The target is a volume per atom of 25.30 Å³ for Zn3CdTe2S2 (Cmm2), with a tolerance of 0.01 Å³. The strain along [001] under uniaxial stress is varied between runs, each calculated with r2SCAN in VASP. At settings other than 0, +0.5, +1 and +1.5 %, no runs could be done.

At +1 %, the first calculation yields 25.34 Å³. The current result is too high, and stretching a crystal usually gives it more volume. This fixes the side on which the next setting is chosen. At +0.5 % the calculation gives 25.30 Å³. This result is close enough to the target of 25.30 Å³, so the search stops here, after two runs in total.